# Tuning the lattice parameter c of Nb5CN4 (R-3m) by pressure

We search for the pressure that brings the lattice parameter c of Nb5CN4 (R-3m) to 37.74 Å, with a tolerance of 0.02 Å. Each run uses LDA in SIESTA. The calculations can be set up for the following settings and no others: 0, 3, 6 and 9 GPa.

Starting at 0 GPa gives 37.91 Å.

The value so far is too high. Since pressure usually shortens the lattice parameters, the next run uses 6 GPa. It gives 37.70 Å.

The results at 0 GPa and 6 GPa lie on either side of the target. The run at 3 GPa, between them, yields 37.80 Å.

The search ends without a setting inside the tolerance. The results for 3 GPa and 6 GPa, which are neighbours, enclose the target of 37.74 Å. Of these, 6 GPa comes closest with 37.70 Å. Drawing a straight line between them gives about 4.8 GPa for the target.

All runs from this section are collected in the following table in the order they were carried out.

```
pressure (GPa)  c (Å)
0               37.91
6               37.70
3               37.80
```